This part asks at which biaxial strain in the (001) plane the strain normal to the plane of GaNi2Bi (Pmn2_1) comes to −1.0 %, with a tolerance of 0.2 %. To answer this, calculations were run with MACE-MPA-0 in MACE 0.3.16. It should be kept in mind that runs are possible only at -1.6, -0.8, +0.8 and +1.6 %.

The value at −1.6 %, the first setting tried, is 2.5 %. At this stage the value is too high. Since a crystal that is stretched in a plane usually gets thinner across it, the search moved to −0.8 %, and the calculation there gave 1.2 %. The last two results suggest, using a straight line, that the target lies at about +0.55 %. The run at +0.8 %, the nearest available setting, gives −1.1 %. The result is within the tolerance, so the search is complete after three runs.